At which pressure does the maximum zone-centre phonon frequency without LO shift of TiO2 (I4_1/amd) reach 640.4 cm⁻¹, to within 2.0 cm⁻¹? Calculations with PBEsol in Quantum ESPRESSO 7.5 are used to find out. Only the settings 0, 3, 6, 9 and 12 GPa are available for calculation.

Starting at 0 GPa, we obtain 619.6 cm⁻¹. With the first run already at an end of the range and its value too low, there was just one direction left to go. Moving that way to 6 GPa gave 641.1 cm⁻¹. The result falls within the tolerance, so no further runs are needed. In all, two runs were made. Between the runs, the value should equal 640.4 cm⁻¹ exactly at about 5.80 GPa, by interpolation.